### On the biaxial strain in the (001) plane at which Sc2GeTeS3 (Imm2) attains a prescribed volume per atom

We seek the biaxial strain in the (001) plane at which Sc2GeTeS3 (Imm2) attains a volume per atom of 22.04 Å³, within 0.06 Å³, using LDA calculations in GPAW. Calculations are, however, available only at 0, +1.2, +2.4 and +3.6 %, so the answer must be drawn from these settings alone.

The calculation at 0 % returns 21.22 Å³. Because stretching a crystal usually gives it more volume, a value that is too low indicates which side of the range to explore. The next run, at +2.4 %, yields 22.04 Å³. With the target met to within the tolerance, nothing further is required.